Question: at which biaxial strain in the (100) plane does the volume per atom of Sb2Se3 (Pnma) reach 25.901 Å³, within 0.050 Å³? We answer it with calculations using PBE+D3(BJ) in VASP. The available settings are -2, -1, 0, +1 and +2 %. There are no runs at any other setting.

We start at 0 %. That gives 26.366 Å³. Current value: too high. The physics says that stretching a crystal usually gives it more volume, so the next setting is −2 %, and it yields 25.882 Å³. Inside the tolerance. The search finishes after two runs.